**Volume per atom of TaVMoC2 (R3m) as a function of strain along [1-100] under uniaxial stress, and where it meets the target**

The question here is at which strain along [1-100] under uniaxial stress the volume per atom of TaVMoC2 (R3m) reaches 11.810 Å³, within 0.010 Å³. I answered it with PET-OMat-S calculations in UPET 0.3.1. I should say that runs are possible at 0, +1.5, +3 and +4.5 % and at nothing in between.

The first setting tried was +3 %, and it gave 11.727 Å³. Up to now the value is too low. It is known that stretching a crystal usually gives it more volume. Following that, the search moves on to +4.5 %, where the result is 11.816 Å³. That meets the target within the tolerance, so there was no need to go further. In all, the search used two runs. Between the runs, an interpolation puts exactly 11.810 Å³ at about +4.40 %.